Tuning the Fermi velocity of Ni2SbAs (P-6m2) through the pressure

Using VASP 6.6.1 with SCAN, we search for the pressure at which the Fermi velocity of Ni2SbAs (P-6m2) equals 6.772 ×10⁵ m/s to within 0.020 ×10⁵ m/s. Keep in mind that runs are possible at 0, 2, 4 and 8 GPa and at no other settings.

We begin at 0 GPa, which gives 6.583 ×10⁵ m/s. Since the first run sat at an extreme setting and gave too low a value, only one direction is left to search. The next run used 2 GPa. It gave 6.681 ×10⁵ m/s. By a linear estimate through the last two runs, the target lies near 3.9 GPa. The run at 4 GPa, the nearest available setting, gives 6.771 ×10⁵ m/s. The result is within the tolerance of the target value, so no further runs are needed. In total the search took three runs.